We look for the biaxial strain in the (001) plane at which GaP (zinc blende) has a mean nearest-neighbour distance of 2.3459 Å, within 0.0010 Å, using r2SCAN in VASP. Runs are possible only at the following settings: -1.6, -0.8, 0, +0.8 and +1.6 %.

The search begins with a run at 0 %, which gives 2.3609 Å. Our value is too high. It is known that stretching a crystal usually moves its atoms apart. Following that, we try -1.6 % and obtain 2.3465 Å. This result is close enough to 2.3459 Å, so we stop here.